Finding the biaxial strain in the (001) plane that gives SnSiO4 (P2_1/c) the wanted minimum direct gap

So here's the problem: for SnSiO4 (P2_1/c), what biaxial strain in the (001) plane gives a minimum direct gap of 2.178 eV, to within 0.030 eV? We'll work it out with revPBE+D3 calculations in GPAW. Just so it's clear, the relaxation of the structures was done earlier, with r2SCAN. The set of possible runs is limited to -2.4, -1.2, 0, +1.2 and +2.4 %.

Our first setting is 0 %, and it gives 2.030 eV. That's too low, but one run doesn't tell us which way to go, so we try +2.4 % next. It gives 1.782 eV. If we draw a straight line through the last two runs, it reaches the target at about -1.4 %. The nearest setting we can use is -1.2 %, and that gives 2.175 eV. That is within the tolerance, so the search ends here, after three runs.